Which of 12 crystals of space group P4/mmm has a formation energy of -1.58 eV/atom, within 0.10 eV/atom? The formation energy is calculated with SevenNet-l3i5 in SevenNet 0.13.0, one candidate at a time. The table below lists the candidates together with their mean nearest-neighbour distance, as obtained in earlier calculations.

```
candidate,mean nearest-neighbour distance (Å)
La2TiRuO6,2.121
ZrVC2,2.229
HfWN2,2.226
ScAlP2,2.588
NaScTi2O6,2.070
Mg3ZnS4,2.585
YScN2,2.365
Ba2ZrNbO6,2.256
NbRuN2,2.188
LaLuAl2O6,2.022
BaCaTi2O6,2.123
TiTaMo6,2.752
```

Earlier results for crystals of space group P4/mmm show that a larger mean nearest-neighbour distance mostly goes with a higher formation energy. This is used to guide the choice of candidates.

The first candidate is La2TiRuO6, and its formation energy comes out as -2.61 eV/atom.

Since the result is too low, a larger mean nearest-neighbour distance is required. The candidate YScN2 (2.365 Å) gives -1.75 eV/atom.

As the value lies below the target, Mg3ZnS4 is selected, having a larger mean nearest-neighbour distance of 2.585 Å. It gives -1.18 eV/atom.

On the basis of the results obtained and the rule by which the search was guided, the wanted crystal is expected to have a mean nearest-neighbour distance between 2.365 Å and 2.585 Å. No untried candidate falls within this range, and the search is therefore closed without a match. The closest result, -1.75 eV/atom, was obtained for YScN2.